Among 13 crystals of four elements, a crystal is sought whose minimum optical phonon frequency equals 39 cm⁻¹, within 4 cm⁻¹. Each candidate is calculated in turn with PET-OMAD-S+D3(BJ) in UPET 0.3.1. Each candidate's mean nearest-neighbour distance, from earlier calculations, appears in the table below.

<table>
<tr><th>candidate</th><th>structure</th><th>mean nearest-neighbour distance (Å)</th></tr>
<tr><td>Al2InSbAs2</td><td>I-4m2</td><td>2.5152</td></tr>
<tr><td>YScAlN3</td><td>P3m1</td><td>2.1897</td></tr>
<tr><td>Al6SbAsP4</td><td>Cm</td><td>2.3747</td></tr>
<tr><td>Sc2AlGa2N5</td><td>R3m</td><td>2.1161</td></tr>
<tr><td>Y2ScInN4</td><td>I4/mmm</td><td>2.2884</td></tr>
<tr><td>AlIn2SbAs2</td><td>Imm2</td><td>2.5690</td></tr>
<tr><td>Mo4Te3Se2S3</td><td>Pm</td><td>2.4748</td></tr>
<tr><td>ScAlIn2N4</td><td>Cm</td><td>1.9917</td></tr>
<tr><td>Mo4TeSe3S4</td><td>P3m1</td><td>2.4395</td></tr>
<tr><td>Al5In2As6P</td><td>Cm</td><td>2.4348</td></tr>
<tr><td>Zn2SiGeSb4</td><td>I-4</td><td>2.5744</td></tr>
<tr><td>BiSbTe2S</td><td>R3m</td><td>2.9245</td></tr>
<tr><td>GaInSbP</td><td>P3m1</td><td>2.4545</td></tr>
</table>

For crystals of four elements, earlier results indicate that the minimum optical phonon frequency is mostly lower where the mean nearest-neighbour distance is larger. This trend guides the choice.

The first candidate is Mo4TeSe3S4, with a calculated minimum optical phonon frequency of 23 cm⁻¹.

Too low a result leads to Al6SbAsP4, a candidate with a smaller mean nearest-neighbour distance (2.3747 Å). The calculation gives 70 cm⁻¹.

According to a linear estimate from the last two results, the target corresponds to a mean nearest-neighbour distance of about 2.4174 Å. The nearest remaining candidate is Al5In2As6P, at 2.4348 Å, which yields 39 cm⁻¹.

That crystal meets the target of 39 cm⁻¹, and the search stops here.